# Setting the density of states near the Fermi level of Zn3TlAs2P (P-6m2) through the biaxial strain in the (0001) plane

For Zn3TlAs2P (P-6m2), the biaxial strain in the (0001) plane is sought at which the density of states near the Fermi level equals 0.424 states/eV per atom within a tolerance of 0.007 states/eV per atom. The calculations use WC in GPAW. Before these calculations, the structures were relaxed with r2SCAN. At settings other than -1, -0.5, 0, +0.5 and +1 %, no runs could be done.

The first run, at 0 %, gives 0.464 states/eV per atom. The value lies above the target. To establish the direction of change, a further run is made at -1 %, which yields 0.396 states/eV per atom. A linear estimate from the last two results places the target near -0.59 %. The run is made at -0.5 %, the closest available setting, and yields 0.427 states/eV per atom. The deviation from the target is now within the tolerance, and the search is concluded.

All runs of this section are collected in the following table in chronological order.

```
strain (%),DOS within 0.2 eV of the Fermi level (states/eV per atom)
0,0.464
-1,0.396
-0.5,0.427
```